Finding the biaxial strain in the (001) plane that gives Ga4As3P (Cm) the wanted volume per atom

At what biaxial strain in the (001) plane does the volume per atom of Ga4As3P (Cm) come to 21.715 Å³, within 0.040 Å³? This is settled by calculations with GPAW 26.7.0 using r2SCAN+D3(BJ). Because runs can be performed only at -3, -2, -1 and 0 %, the discussion that follows is confined to these settings.

The search begins at 0 %, where the result is 21.979 Å³.

The result so far was too high, and since stretching a crystal usually gives it more volume, the next run used −1 %, which gave 21.705 Å³.

Since this meets the target of 21.715 Å³ within the tolerance, the search ended here, having required two runs in all.

An interpolation between the runs places the exact value of 21.715 Å³ at about −0.96 %.